Candidates for a given volume per atom from crystals that contain neodymium

This search covers 9 crystals that contain neodymium. The target is a volume per atom of 16.3 Å³, within 0.6 Å³. PBE calculations in VASP 6.6.1 are run for one candidate at a time.

The known mean atomic mass of each candidate is given in the following table.

```
candidate    structure  mean atomic mass (u)
NdMn2B2           Fddd                    55
Nd3Mn20Ge6       Fm-3m                    68
NdNi4B          P6/mmm                    65
Nd5Fe6Bi18       F-43m                   166
NdCrGe3       P6_3/mmc                    83
NdFeSn4         I4/mcm                   112
Nd4Ni13B4         Cmmm                    66
NdSn2Pb         P4/mmm                   147
NdFe4Co5Si4     I4/mcm                    55
```

The choice of candidates follows a trend seen in earlier results for crystals that contain neodymium. In these, a higher mean atomic mass usually comes with a larger volume per atom.

The first candidate is NdCrGe3. Its volume per atom comes out as 18.8 Å³.

The target is lower than this result. A candidate with a lower mean atomic mass is therefore chosen. Nd4Ni13B4, at 66 u, gives 14.0 Å³.

From a linear estimate through the last two points, the target lies at a mean atomic mass of about 74 u. Nd3Mn20Ge6, at 68 u, comes closest and returns 14.9 Å³.

The search does not find the wanted crystal. Its mean atomic mass is expected between 68 u and 83 u, according to the results and the guiding rule. No untried candidate has a mean atomic mass in that interval. The best result so far belongs to Nd3Mn20Ge6, with 14.9 Å³. This conclusion rests on three runs in total.